At what pressure does BaSrZr2O6 (Fm-3m) reach a minimum direct gap of 3.29 eV, within 0.01 eV? Calculations with PBE in VASP can answer that, as follows. The set of settings is fixed at 0, 4, 8 and 16 GPa, and runs outside that set are not possible.

At 16 GPa the result is 3.43 eV.

The first run used a setting at one end of the range, and its value came out too high. That leaves only the settings on one side, so the next run uses 8 GPa. It gives 3.34 eV.

Fitting a straight line to the last two runs gives roughly 3.6 GPa. Taking the nearest available setting, 4 GPa, the result is 3.29 eV.

That counts as a match for the target, and the search is finished after three runs.